Among 14 crystals that contain silicon, we seek one with an estimated Vickers hardness of 2.8 GPa within 0.3 GPa. The estimated Vickers hardness is calculated for one candidate at a time with PET-OMAD-S in UPET 0.3.1.

The following table gives the mean nearest-neighbour distance of the candidates, taken from previous calculations.

\begin{tabular}{lrr}
\hline
candidate & structure & mean nearest-neighbour distance (Å) \\
\hline
Si5SnC2 & Cm & 2.038 \\
Si5Sn & Imm2 & 2.384 \\
Si22GeSn & P1 & 2.357 \\
Si3GeSn2 & Cm & 2.446 \\
Si2Ge3SnN8 & Pm & 1.801 \\
Si5Ge4Sn3C4 & P3m1 & 2.162 \\
Si3Ge3SnC & Pmm2 & 2.178 \\
Si3Ge3Sn2 & Pm & 2.447 \\
Si8GeC7 & Pm & 1.910 \\
Si9Ge & Imm2 & 2.355 \\
Si7GeSn2 & R3m & 2.397 \\
Si4GeSn & Imm2 & 2.419 \\
Si7Sn & R3m & 2.374 \\
SiSn7 & P3m1 & 2.735 \\
\hline
\end{tabular}

Earlier results for crystals that contain silicon show that those with a larger mean nearest-neighbour distance mostly have a lower estimated Vickers hardness. This tendency guides the choice of candidates.

1. For the first candidate, Si8GeC7, the calculation yields 21.3 GPa.
2. This result is too high, so a crystal with a larger mean nearest-neighbour distance is chosen next: SiSn7, with a mean nearest-neighbour distance of 2.735 Å. It gives 2.9 GPa.

Accordingly, this is the crystal in question, and the search ends here.